Finding a given bulk modulus among crystals that contain aluminium

The bulk modulus of 9 crystals that contain aluminium is calculated one by one with PET-OMat-S (UPET 0.3.1) until one reaches 58.0 GPa within 5.0 GPa. Candidates with their volume per atom, as calculated before:

| candidate | volume per atom (Å³) |
|---|---|
| Al2GaIn2P5 (Imm2) | 22.89 |
| Al3GaSb2As2 (Fmm2) | 26.80 |
| Al3Ga2As3P2 (Cm) | 22.46 |
| Al4CoNi2Ru (Pmmm) | 12.35 |
| Al3Ga2InSb6 (P3m1) | 31.20 |
| Al8GaInAs10 (Cm) | 24.11 |
| AlAgTeSe (Cc) | 28.25 |
| AlGa4Co5 (P4/mmm) | 11.90 |
| ZrHfAlN3 (P3m1) | 10.89 |

The choice of candidates relies on earlier results for crystals that contain aluminium, in which a larger volume per atom has mostly come with a lower bulk modulus.

1. Al3Ga2InSb6 first. Result 43.0 GPa.
2. Below target, so smaller volume per atom next: AlAgTeSe, volume per atom 28.25 Å³, gives 46.2 GPa.
3. To bring the result up, Al3GaSb2As2 is calculated next, with a smaller volume per atom of 26.80 Å³. It gives 55.4 GPa.

Accepted as the crystal looked for. Total: three runs.